Finding the biaxial strain in the (110) plane that gives Ge3N4 (I-43d) a chosen mean nearest-neighbour distance

Using PBE in VASP, we search for the biaxial strain in the (110) plane at which the mean nearest-neighbour distance of Ge3N4 (I-43d) comes to 1.846 Å, allowing a deviation of 0.001 Å. The calculations cover only the settings -2.25, -1.5, -0.75 and 0 %.

We start the search at −2.25 %, which gives 1.842 Å.

So far the value is too low. Given that stretching a crystal usually moves its atoms apart, the search turns to −1.5 %, where the calculation yields 1.849 Å. The settings −2.25 % and −1.5 % are neighbours, and the target 1.846 Å lies between their results, yet neither result falls within the tolerance. The closer of the two is −1.5 %, with 1.849 Å. A straight line between the two results reaches the target at about −1.82 %.